We want to find, among 12 films with (10-10) faces, one with a surface energy of 2.434 J/m², give or take 0.100 J/m². Candidates are calculated one after another with PET-MAD-S 1.6 in UPET 0.3.1.

From previous calculations, the mean nearest-neighbour distance of each candidate is as follows.

```json
[
  {"candidate": "Mg2Cu3Si(10-10)", "crystal structure": "P6_3/mmc", "film": "8.6 Å", "mean nearest-neighbour distance (Å)": 2.5305},
  {"candidate": "Nb2N3(10-10)", "crystal structure": "P-3m1", "film": "7.8 Å", "mean nearest-neighbour distance (Å)": 1.8079},
  {"candidate": "La2CdPd4Pb(10-10)", "crystal structure": "P-3m1", "film": "8.1 Å", "mean nearest-neighbour distance (Å)": 2.7794},
  {"candidate": "Ba4CdHgSn2(10-10)", "crystal structure": "R-3m", "film": "8.7 Å", "mean nearest-neighbour distance (Å)": 3.5058},
  {"candidate": "TaMoN2(10-10)", "crystal structure": "P-3m1", "film": "7.5 Å", "mean nearest-neighbour distance (Å)": 2.1130},
  {"candidate": "ZnHgSe2(10-10)", "crystal structure": "P6_3mc", "film": "3.6 Å", "mean nearest-neighbour distance (Å)": 2.4285},
  {"candidate": "AlW2N(10-10)", "crystal structure": "P6_3/mmc", "film": "12.3 Å", "mean nearest-neighbour distance (Å)": 2.2327},
  {"candidate": "ZnSe(10-10)", "crystal structure": "wurtzite", "film": "13.8 Å", "mean nearest-neighbour distance (Å)": 2.4113},
  {"candidate": "Al3Pt2(10-10)", "crystal structure": "P-3m1", "film": "10.9 Å", "mean nearest-neighbour distance (Å)": 2.4792},
  {"candidate": "HgS(10-10)", "crystal structure": "wurtzite", "film": "7.4 Å", "mean nearest-neighbour distance (Å)": 2.4815},
  {"candidate": "Ta2NbN3(10-10)", "crystal structure": "P-62m", "film": "9.0 Å", "mean nearest-neighbour distance (Å)": 2.0438},
  {"candidate": "Cd3Hg3TeSe2S3(10-10)", "crystal structure": "P31m", "film": "12.8 Å", "mean nearest-neighbour distance (Å)": 2.5556}
]
```

For films with (10-10) faces, previous results suggest that the surface energy is usually lower when the mean nearest-neighbour distance is larger. This steers the search.

For ZnSe(10-10), the first candidate, the calculated surface energy is 0.393 J/m².

This is below the target, so we move to a crystal with a smaller mean nearest-neighbour distance, namely Nb2N3(10-10) (1.8079 Å), which gives 2.463 J/m².

That makes this the crystal we were after, and the search is complete.